# Finding the biaxial strain in the (0001) plane at which Ti3Ta3Cu2Ru4 (P-3m1) reaches a given density

For Ti3Ta3Cu2Ru4 (P-3m1), the density depends on the biaxial strain in the (0001) plane. Using r2SCAN in the unnamed code, we search for the biaxial strain in the (0001) plane that gives 11.45 g/cm³, within 0.03 g/cm³. Consider only -2.4, -1.2, 0, +1.2 and +2.4 %, since runs at any other setting are not possible here.

The run at +2.4 % returns 11.00 g/cm³. The value so far is too low. Since stretching a crystal usually lowers its density, the next setting is 0 %. It gives 11.29 g/cm³. A straight line through the last two runs reaches the target at about -1.3 %. The nearest available setting is -1.2 %, which gives 11.44 g/cm³. The value is accepted. In total, three runs were made.